# Volume per atom of HfS2 (CdI2 type) versus biaxial strain in the plane normal to [001]: search for a target value

Runs with PBEsol in the unnamed code determine at which biaxial strain in the plane normal to [001] the volume per atom of HfS2 (CdI2 type) comes to 19.74 Å³, within 0.07 Å³. Runs can be made at -3, -2, -1.5, -1, 0, +0.5, +1, +2, +2.5 and +3 % and at no other settings.

The run at 0 % comes first and gives 20.26 Å³. The result so far is too high. The search continues on the side indicated by the fact that stretching a crystal usually gives it more volume, with -1 % giving 19.92 Å³. The last two runs, joined by a straight line, point to about -1.53 %. The nearest setting, -1.5 %, gives 19.75 Å³. This is within tolerance of the target, 19.74 Å³, and the search ends after three runs.